The aim here is to find the strain along [0001] under uniaxial stress for which SrCaO2 (R-3m) has a density of 4.181 g/cm³, to within 0.006 g/cm³. Calculations were carried out with MACE at the MACE-MPA-0 level. Runs are available at -2.4, -1.2, 0, +1.2 and +2.4 % and at no other settings.

The first run, at 0 %, gives 4.194 g/cm³.

The value obtained so far is too high. Since stretching a crystal usually lowers its density, the next run was made at +2.4 %, which gives 4.135 g/cm³.

As the target falls between the results for 0 % and +2.4 %, the next run was placed at +1.2 %. The value obtained is 4.165 g/cm³.

Between the neighbouring settings 0 % and +1.2 % the result passes through the target of 4.181 g/cm³, but neither setting itself comes within the tolerance. The best available result is therefore that for 0 %, 4.194 g/cm³. On a linear interpolation, the target corresponds to about +0.5 %.

The table below lists all the calculations described above in the order in which they were carried out.

| strain (%) | density (g/cm³) |
|---|---|
| 0 | 4.194 |
| 2.4 | 4.135 |
| 1.2 | 4.165 |